Which of 8 crystals that contain lanthanum has a minimum direct gap of 1.9 eV within 0.1 eV? Candidates are calculated one after the other with r2SCAN0 in the unnamed plane-wave code. The input structures were relaxed with PBEsol prior to this work. The mean atomic mass of each candidate is already known and is listed below.

```json
[
  {"candidate": "La2TiPbO6", "structure": "R-3", "mean atomic mass (u)": 63},
  {"candidate": "La2ZrPbO6", "structure": "R-3", "mean atomic mass (u)": 67},
  {"candidate": "Li3LaBi2", "structure": "P-3m1", "mean atomic mass (u)": 96},
  {"candidate": "LaSO", "structure": "Cmce", "mean atomic mass (u)": 62},
  {"candidate": "La2SnPbO6", "structure": "R-3", "mean atomic mass (u)": 70},
  {"candidate": "La3Sb5O12", "structure": "I-43m", "mean atomic mass (u)": 61},
  {"candidate": "LaLuZr2O7", "structure": "Imma", "mean atomic mass (u)": 55},
  {"candidate": "La2HfPbO6", "structure": "R-3", "mean atomic mass (u)": 76}
]
```

For crystals that contain lanthanum, earlier results indicate that a higher mean atomic mass mostly goes with a smaller minimum direct gap. The next candidate is chosen on this basis.

1. First run: La2SnPbO6, with a minimum direct gap of 4.9 eV.
2. Too high. Moving to a higher mean atomic mass, the next run is Li3LaBi2 (mean atomic mass 96 u), with a result of 1.9 eV.

This is the required crystal. The search is complete after two runs.